For LiAlO2 (R-3m), we search for the strain along [0001] under uniaxial stress that gives a minimum optical phonon frequency of 253.06 cm⁻¹ within 0.90 cm⁻¹, calculating each setting with PBE in VASP 6.6.1. Keep in mind that calculations are available only at -1.5, -1, -0.5 and 0 %, so the answer has to be one of these settings.

At 0 %, the first calculation yields 235.77 cm⁻¹. A value that is too low at an extreme setting leaves only one direction open. Accordingly, −1 % was examined next, and it gave 247.56 cm⁻¹.

The linear estimate through the last two runs is about −1.47 %. At −1.5 %, the nearest setting available, the result is 253.40 cm⁻¹. This is within the tolerance, so the search stops here.